This report follows a search among 16 crystals that contain indium. The target is a maximum zone-centre phonon frequency without LO shift of 880 cm⁻¹ within 30 cm⁻¹, and we calculate each candidate with PET-MAD-S 1.6 in UPET. Earlier calculations provide the volume per atom of each candidate, listed below.

```
candidate   structure  volume per atom (Å³)
AlIn2AsN4       I-42m                 13.96
ZrIn2F6          C2/m                 19.41
In5SbP4          Imm2                 27.33
Y3Al2InN6          Cm                 14.60
ScIn5N6          P3m1                 15.38
In5B3N8          Cmm2                 11.27
AlGaIn4Sb6         Cm                 32.97
In2AuCl3        P-3m1                 27.89
Li2InPd         F-43m                 16.04
AlInAs2         P-4m2                 25.51
Ga2InBi2P       I-4m2                 29.70
InBSbAs            Pm                 22.86
InPt6Bi        P4/mmm                 16.94
InN          wurtzite                 15.54
Y2InN3         I4/mmm                 14.08
AlGaIn4P6        P3m1                 23.90
```

The choice follows a trend from earlier results for crystals that contain indium: where the volume per atom is larger, the maximum zone-centre phonon frequency without LO shift is mostly lower.

For InPt6Bi, the first candidate, we get 169 cm⁻¹.

Too low. We therefore turn to In5B3N8, whose volume per atom is smaller at 11.27 Å³, and obtain 895 cm⁻¹.

This crystal is the one the search looks for, so it ends here.